Finding the biaxial strain in the (10-10) plane at which CdTe (wurtzite) reaches a given band gap

We searched for the biaxial strain in the (10-10) plane that brings the band gap of CdTe (wurtzite) to 0.41 eV within 0.01 eV, using PBEsol in FLEUR MaX-R8.1. The calculations are limited to 0, +1, +2 and +3 %.

At 0 %, the starting value is 0.68 eV. Since the first run was already at an end of the range and came out too high, all remaining settings lie on one side. +2 % is next and gives 0.50 eV. From a straight line through the last two runs, the estimate is +3.0 %. The run at +3 %, nearest to it, gives 0.41 eV. This lies close enough to the target of 0.41 eV, and the search is complete after three runs.